Here the search runs over crystals, not settings: 11 crystals that contain hafnium, each calculated in turn with PBE in VASP 6.6.1, until one has a volume per atom of 22.88 Å³ within 0.80 Å³.

This table lists the known mean atomic mass of each candidate.

```
candidate  structure  mean atomic mass (u)
HfC5           P-6m2                 39.76
Hf5F          P6/mmm                151.91
YHf            Fd-3m                133.70
HfSi2O6           P1                 36.74
HfO3        P6_3/mmc                 56.62
HfWS5         P4/mmm                 74.66
Hf4F3          P-43m                110.14
Sr4HfO        P6/mmm                 90.83
Hf4H3          P-42m                102.43
Hf4Te          Fd-3m                168.31
ScHf2         P6/mmm                133.98
```

We can use a trend from earlier results: in crystals that contain hafnium, a higher mean atomic mass usually comes with a larger volume per atom. Starting with Hf4F3, we get a volume per atom of 17.53 Å³. Since the value is too low, the next candidate has a higher mean atomic mass: ScHf2 with 133.98 u, giving 22.43 Å³. This crystal meets the target within the tolerance, and the search ends after two runs.